**Adjusting the biaxial strain in the (0001) plane to obtain a chosen mean nearest-neighbour distance for Si3Ge (P3m1)**

The aim is to find the biaxial strain in the (0001) plane at which the mean nearest-neighbour distance of Si3Ge (P3m1) reaches 2.3856 Å, within 0.0010 Å. Calculations with CHGNet 0.3.0 in the chgnet package are used to answer this. Only the settings -3, -1.5, 0, +1.5 and +3 % were available for the runs.

At −1.5 %, the first calculation gives a value of 2.3706 Å. At this point the result is too low. It is known that stretching a crystal usually moves its atoms apart. This points the search toward +1.5 %, where the value is 2.3827 Å. Moving on in the same direction, the next run at +3 % yields 2.3880 Å, as the previous step was not large enough. Both neighbouring settings, +1.5 % and +3 %, miss the tolerance, although the target of 2.3856 Å lies between their results. The search therefore reports +3 % as the closest, with 2.3880 Å. Interpolating linearly between the two results gives an estimate of about +2.3 %.